There are 10 point defects in crystals that contain gallium to choose from. We look for one with a maximum gap near the Fermi level of 1.43 eV, within 0.08 eV. The maximum gap near the Fermi level is calculated with HSE06 in the unnamed code, one candidate at a time. The table below lists the distance to the site's neighbours of each candidate from earlier calculations.

```
candidate    crystal structure                      defect  mean distance to neighbours (Å)
Ga4SnSb2Te               I-42m  As-doped, cell of 32 atoms                            2.509
Ca2Ga2O5                  Ima2   P-doped, cell of 36 atoms                            2.341
Ga4GeO8                   C2/m                     6.25% S                            2.236
ZnGa2S4                  P-42m  Cd-doped, cell of 28 atoms                            2.510
MgGa2SiN4                I-42m  In-doped, cell of 40 atoms                            2.110
AlGaCu2S4                I-42m                      25% Zn                            2.353
GaAgTe2                  I-42d  Hg-doped, cell of 32 atoms                            2.805
GaCuTe2                  I-42d  Al-doped, cell of 40 atoms                            2.634
GaAgSe2                  I-42d  Cl-doped, cell of 32 atoms                            2.800
Al4Ga2As3P3               P3m1  Be-doped, cell of 48 atoms                            2.252
```

Earlier results for point defects in crystals that contain gallium show a trend. Those with a larger distance to the site's neighbours mostly have a smaller maximum gap near the Fermi level. We use this to choose the next candidate.

We begin with Cl-doped GaAgSe2, which gives 1.25 eV.

The result is below the target. The next candidate should have a smaller distance to the site's neighbours. We take Al-doped GaCuTe2, whose distance to the site's neighbours is 2.634 Å. It gives 1.45 eV.

The result is close enough to the target. This crystal is the answer.